**Finding the biaxial strain in the (010) plane that gives Ba2TaBiO6 (C2/m) a prescribed mean nearest-neighbour distance**

Calculations with HSE06 in VASP are used to determine the biaxial strain in the (010) plane at which the mean nearest-neighbour distance of Ba2TaBiO6 (C2/m) equals 2.169 Å, within 0.003 Å. The settings at which a calculation may be performed are restricted to -3, -1.5, 0, +1.5 and +3 %.

The search is begun at −3 %, where 2.128 Å is found. The next setting is fixed by the observation that stretching a crystal usually moves its atoms apart. As the present value is too low, the run is made at −1.5 %. It gives 2.147 Å. From a linear estimate based on the last two results, the target should be reached near +0.2 %. The run is therefore made at 0 %, the closest setting available, and 2.167 Å is obtained. The required value, 2.169 Å, is reproduced within the tolerance, and the search is concluded.